Goal: a mean nearest-neighbour distance of 2.665 Å for ZnCdTe2 (R3m), within 0.010 Å, by adjusting the share of Te replaced by Se. All runs use MACE-MPA-0+D3(BJ) in MACE. Runs are possible at 0, 25, 50, 75 and 100 %, and at no settings outside this list.

I start at 50 %, which gives 2.608 Å.

Too low so far. I need a second point to see the direction, and the run at 0 % gives 2.702 Å.

Drawing a straight line through the last two points, I expect the target at about 20 %. The run at 25 %, the nearest setting, gives 2.660 Å.

That is within the tolerance, so the search stops here.